### Matching a set substitution energy within chlorine-doped crystals

We look among 9 chlorine-doped crystals for one whose substitution energy is 7.9 eV, to within 0.2 eV. Each candidate is calculated separately with PET-MAD-S 1.6 in UPET 0.3.1.

The table lists the distance to the site's neighbours of every candidate, taken from earlier calculations.

```
candidate    crystal structure                      defect  mean distance to neighbours (Å)
PdTe                 NiAs type  Cl-doped, cell of 32 atoms                             2.91
NiS                  NiAs type  Cl-doped, cell of 36 atoms                             2.54
Cu3Se2S                   Cmcm  Cl-doped, cell of 36 atoms                             2.50
Ga2Se3                      Cc  Cl-doped, cell of 50 atoms                             2.57
ZnCdSeS                   P3m1  Cl-doped, cell of 36 atoms                             2.77
Zn3Hg3Se2S4               P3m1  Cl-doped, cell of 36 atoms                             2.88
WB2                   P6_3/mmc  Cl-doped, cell of 48 atoms                             2.26
ZrHf2C3                  P-3m1  Cl-doped, cell of 24 atoms                             2.52
WN                     WC type  Cl-doped, cell of 36 atoms                             2.42
```

For chlorine-doped crystals, earlier results point one way: a larger distance to the site's neighbours mostly comes with a lower substitution energy. The choice of candidate follows this.

1. The first run, for Cl-doped Ga2Se3, gives 0.0 eV.
2. The result is below the target, so we move to a smaller distance to the site's neighbours. Cl-doped WB2 has 2.26 Å and gives 7.9 eV.

That fits, so the search stops with this crystal after two runs.